### Search over share of Sb replaced by As for a chosen mean nearest-neighbour distance in GaSb (zinc blende)

Search over the share of Sb replaced by As for GaSb (zinc blende), target mean nearest-neighbour distance 2.4961 Å, tolerance 0.0100 Å. Method PET-MAD-S 1.6, program UPET. Runs can be set up at 0, 25, 50, 75 and 100 %. Intermediate settings are not possible.

Run 1, at 100 %, gives 2.4565 Å. The starting setting was the end of the available range, and its value was too low. The search can move in one direction only. Next: 50 %, giving 2.5301 Å. A straight line through the last two runs reaches the target at about 73 %. Nearest available setting 75 %: 2.4952 Å. The target was 2.4961 Å, and this result is within tolerance. Done.